### Setting the band gap of Ba2YInSe5 (Cmc2_1) by way of the biaxial strain in the (001) plane

The aim is to find the biaxial strain in the (001) plane at which Ba2YInSe5 (Cmc2_1) has a band gap of 1.595 eV, to within 0.005 eV. The runs use r2SCAN in GPAW. Keep in mind that runs are restricted to -1, -0.5, 0, +0.5 and +1 %.

Run one is at 0 % and yields 1.620 eV.

The value is above the target. To see which way the setting acts, we try +0.5 % and get 1.597 eV.

This meets the target, and we stop.